### Setting the biaxial strain in the (0001) plane to reach a chosen band gap in NaRhO2 (R-3m)

The aim is to find the biaxial strain in the (0001) plane that gives NaRhO2 (R-3m) a band gap of 3.16 eV, to within 0.01 eV. We run calculations with HSE06@PBE in GPAW to find it. The relaxation of the structures was done beforehand, with PBEsol. The runs are limited to -4.5, -3, -1.5 and 0 %.

We begin with a run at 0 %. It gives 3.06 eV. The search started at one end of the range, and the result was too low. That leaves only the settings on one side. I chose -3 % for the next run. The result was 3.25 eV. A linear estimate from the last two runs gives about -1.6 %. The closest setting we have is -1.5 %. The run there gives 3.16 eV. So the target of 3.16 eV is met within the tolerance. It took three runs.